Finding the biaxial strain in the (001) plane that gives ZrVSiGe (Pmm2) the wanted density

Here we search for the biaxial strain in the (001) plane that gives ZrVSiGe (Pmm2) a density of 6.30 g/cm³, within 0.01 g/cm³. Each run is a calculation with vdW-DF-cx in SIESTA. For this question, the runs are limited to -2.4, -1.2, 0, +1.2 and +2.4 %. Other settings cannot be computed here.

For a start, we try +1.2 %, which gives 6.16 g/cm³.

So far the value is too low. Here some physics helps: stretching a crystal usually lowers its density. Following that, we try 0 % and get 6.21 g/cm³.

Following a straight line through the last two runs, the target should be at about -2.2 %. So we try -2.4 %, the nearest available setting, and get 6.30 g/cm³.

That is close enough to the target of 6.30 g/cm³, so the search stops here after three runs.